**Adjusting the biaxial strain in the (0001) plane to reach a target mean nearest-neighbour distance in GaAs (wurtzite)**

We look for the biaxial strain in the (0001) plane at which GaAs (wurtzite) has a mean nearest-neighbour distance of 2.4553 Å. A result within 0.0050 Å of this counts as a match. All runs use PBE in GPAW. Only the following settings are open to us for calculations: -3, -1.5, 0, +1.5 and +3 %. Any answer must come from one of these.

The first run, at 0 %, gives 2.4944 Å. The value so far is too high. We know that stretching a crystal usually moves its atoms apart, so the next setting should lie on the side this points to. We try −3 %, which gives 2.4465 Å. The target lies between the results at −3 % and 0 %, so the next run is at −1.5 %, which lies between them. It gives 2.4697 Å. Here no available setting gives the target. The neighbouring settings −3 % and −1.5 % give results on either side of 2.4553 Å, yet both fall outside the tolerance. The nearest result comes from −3 %, which gives 2.4465 Å. If we draw a straight line between the two results, it meets the target at about −2.4 %.